Which of 10 crystals that contain calcium has a volume per atom of 10.43 Å³, within 0.20 Å³? The volume per atom is calculated with rigid-ion Morse in LAMMPS for one candidate at a time. Listed below is the mean atomic mass of every candidate, which is known in advance.

```
candidate            mean atomic mass (u)
SrCa2O3 (Immm)                      35.96
Sr7CaTi8O24 (Pm-3m)                 35.51
BaCa3O4 (C2/m)                      40.20
BaCaTiSnO6 (I-4)                    44.00
Ba2CaSn3O9 (P-3m1)                  54.32
BaCaSn2O6 (Amm2)                    51.08
CaZn5O6 (P-4m2)                     38.58
SrCaSn2O6 (Amm2)                    46.11
CaFe2O4 (Cmcm)                      30.82
SrCaGe2O6 (Pmma)                    36.90
```

Among crystals that contain calcium, a higher mean atomic mass has mostly gone with a larger volume per atom in earlier results, and this guides the search. First comes CaZn5O6, with a volume per atom of 12.58 Å³. Since the result is too high, the next candidate has a lower mean atomic mass. This is CaFe2O4, at 30.82 u, and it gives 10.31 Å³. After two runs, CaFe2O4 gives 10.31 Å³ and meets the target.